Goal: find the pressure at which the band gap of SrTiO3 (cubic perovskite) is 1.97 eV, give or take 0.01 eV. The calculations are done with PBEsol in Quantum ESPRESSO 7.5. The available settings are 0, 4, 8, 12 and 16 GPa, and no others can be run.

The first result, at 0 GPa, is 1.85 eV. With the first run at one end of the range and its value too low, the remaining choices all lie on one side. Running 4 GPa gives 1.89 eV. A linear estimate based on the last two runs lands at about 12.0 GPa. The run at the nearest setting, 12 GPa, gives 1.95 eV. A linear estimate from the last two runs gives about 14.7 GPa. The nearest setting we can use is 16 GPa, and it gives 1.98 eV. This falls inside the tolerance, so the search is finished.

Below is the complete run log for this search, in the order the runs were made.

```
pressure (GPa),band gap (eV)
0,1.85
4,1.89
12,1.95
16,1.98
```